Searching over the pressure for a target lattice parameter c in GeO2 (rutile)

Using GPAW 26.7.0 with PBEsol+D3(BJ), we search for the pressure at which the lattice parameter c of GeO2 (rutile) equals 2.8694 Å within 0.0010 Å. The runs are restricted to 0, 3, 6, 9 and 12 GPa, and no other settings can be used.

We start at 0 GPa, which gives 2.8871 Å. The value so far is too high. Since pressure usually shortens the lattice parameters, the next setting should be 3 GPa, which gives 2.8810 Å. A straight line through the last two runs reaches the target at about 8.7 GPa. The nearest available setting is 9 GPa, which gives 2.8693 Å. This is within the tolerance, so the search stops here.